Task for AlAs (zinc blende): tune the pressure until the maximum zone-centre phonon frequency without LO shift hits 362.4 cm⁻¹, within 0.5 cm⁻¹. All runs use PBEsol in Quantum ESPRESSO. The setup allows runs at 0, 0.5, 1, 1.5 and 2 GPa and at no other settings.

We begin with 0 GPa, which yields 354.3 cm⁻¹. The first run sits at an end of the available settings and comes out too low. That leaves settings on one side only. Next is 0.5 GPa, which gives 357.1 cm⁻¹.

Drawing a straight line through the last two points puts the target near 1.45 GPa. At 1.5 GPa, the nearest option, we obtain 362.6 cm⁻¹. That lies close enough to 362.4 cm⁻¹, and the search ends after three runs.